At what biaxial strain in the (001) plane does the strain normal to the plane of Si2GeSn (P-4m2) reach 1.5 %, within 0.2 %? Calculations with WC in SIESTA answer this. Runs are possible only at -2, -1, +1 and +2 %.

The first setting tried is +2 %. It yields -1.7 %. The value so far is too low. Since a crystal that is stretched in a plane usually gets thinner across it, the next setting is -1 %. It gives 0.8 %. Assuming a straight line through the last two runs, the target falls at about -1.8 %. The nearest setting, -2 %, gives 1.6 %. Close enough to the target of 1.5 %. The search ends after three runs.

The runs, in the order they were carried out, are collected here.

| strain (%) | normal strain (%) |
|---|---|
| 2 | -1.7 |
| -1 | 0.8 |
| -2 | 1.6 |